GeSnSe2 (single layer): setting the band gap by way of the biaxial strain in its plane

Using LDA in FLEUR, we look for the biaxial strain in its plane that brings the band gap of GeSnSe2 (single layer) to 1.183 eV, within 0.020 eV. All crystal structures had been relaxed with rev-vdW-DF2 before these calculations were run. We're limited here, because the only settings available for a run are 0, +1.2, +2.4 and +3.6 %.

We start at +2.4 %, which gives 1.056 eV. We're too low, and we need a second point to see the trend, so we run at 0 %. The result is 0.778 eV. The linear estimate from the last two runs is about +3.5 %. We take +3.6 %, as close as we can get, which gives 1.185 eV. That result is within the tolerance, and the search ends.